The task is to find the biaxial strain in the (11-20) plane for which the volume per atom of Ga2AsP (R3m) equals 22.1 Å³, allowing 0.1 Å³. Runs are done with PBE in GPAW. Calculations are limited to the settings -1.5, -0.75, 0, +0.75 and +1.5 %.

Began at 0 % and got 22.6 Å³. -1.5 % next, because the value is too high and stretching a crystal usually gives it more volume. Result: 22.1 Å³. Inside the tolerance, so search finished. Total: two runs.